The mean nearest-neighbour distance of BaSrZr2O6 (Cmcm) as a function of biaxial strain in the (001) plane

Calculations with r2SCAN, run in VASP, were set up to find the biaxial strain in the (001) plane at which the mean nearest-neighbour distance of BaSrZr2O6 (Cmcm) reached 2.237 Å, give or take 0.002 Å. Only a fixed set of settings was available for the simulations: -1.6, -0.8, 0, +0.8 and +1.6 %.

The initial run was made at -0.8 % and gave 2.216 Å. With the current value too low, the search drew on a basic fact: stretching a crystal usually moves its atoms apart. Following it, the next run was made at +0.8 % and gave 2.231 Å.

Drawing a straight line through the two latest results suggested about +1.44 %. The nearest setting, +1.6 %, gave 2.237 Å. That settled it. The result lay within the tolerance, and three runs had been enough.